### Biaxial strain in the (0001) plane and the density of Al2PN (P3m1)

The aim was to find the biaxial strain in the (0001) plane at which the density of Al2PN (P3m1) reached 2.71 g/cm³, within 0.01 g/cm³. Each run was a PBE calculation in SIESTA 5.4.2. The settings open to the runs were limited to -2.4, -1.2, 0, +1.2 and +2.4 %.

A first run was made at 0 %, giving 2.66 g/cm³. The value so far was too low. Since stretching a crystal usually lowers its density, the next run used -1.2 %, which gave 2.71 g/cm³. The result matched the target of 2.71 g/cm³ within the tolerance, and no further runs were made.